Finding the biaxial strain in its plane at which NbReWS6 (single layer) reaches a target band gap

We look for the biaxial strain in its plane that brings the band gap of NbReWS6 (single layer) to 1.044 eV (tolerance 0.030 eV), using PBE in VASP. Runs are possible only at 0, +1.2, +2.4 and +3.6 %.

A run at 0 % opens the search with 1.300 eV. The first run sits at an end of the available range, and its value is too high. This leaves settings on one side only. The next run uses +2.4 % and gives 0.827 eV.

The last two runs, joined by a straight line, point to about +1.3 %. The next run, at +1.2 %, the nearest available setting, gives 1.063 eV. This lies within the tolerance, so the search ends after three runs.